The target is a longitudinal speed of sound of 5.6 km/s for MgS (rock salt), within 0.1 km/s. I varied the share of S replaced by Se and calculated each setting with PET-OMAD-S in UPET 0.3.1. Any run would have to use one of 0, 50, 75 and 100 %.

The first run, at 50 %, gives 6.1 km/s. The value is above the target. With a single run the direction is unclear, so I tried 75 %. That gives 5.7 km/s. That is close enough to the target of 5.6 km/s, and I stopped there.